Which of 11 crystals of space group P3m1 has a minimum direct gap of 0.968 eV, within 0.060 eV? The minimum direct gap is calculated for one candidate at a time, with WC in GPAW 26.7.0. All calculations were performed on structures previously relaxed with PBEsol.

Known values of the mean atomic mass for the candidates are given in the following table.

| candidate | mean atomic mass (u) |
|---|---|
| AlGaIn2N4 | 47.80 |
| Cd2HgS3 | 86.93 |
| Al2InAsP2 | 50.94 |
| ZrSi7C8 | 23.99 |
| Ge3TeSeS | 76.09 |
| GaInP2 | 61.62 |
| Mg3HgTe2S2 | 74.10 |
| Al2GaN3 | 27.62 |
| MgZnO2 | 30.42 |
| B2PN | 16.65 |
| CdSnPbS3 | 89.08 |

A trend known from earlier results for crystals of space group P3m1 was used: a higher mean atomic mass mostly goes with a smaller minimum direct gap.

The first candidate is Mg3HgTe2S2, and its minimum direct gap comes out as 0.402 eV.

A crystal with a lower mean atomic mass is required, as the last value is too low. GaInP2, whose mean atomic mass is 61.62 u, yields 0.621 eV.

The straight line through the two latest results indicates a mean atomic mass of about 41.85 u. Among those left, AlGaIn2N4, at 47.80 u, is nearest. It yields 0.184 eV.

For AlGaIn2N4, the value moves away from the target, which shows that the mean atomic mass is not the only factor. The search is continued nonetheless. Since the value is too low, a candidate with a lower mean atomic mass is chosen. ZrSi7C8 (23.99 u) gives 0.988 eV.

The target of 0.968 eV is matched within the tolerance by this crystal, and the search was closed after four runs.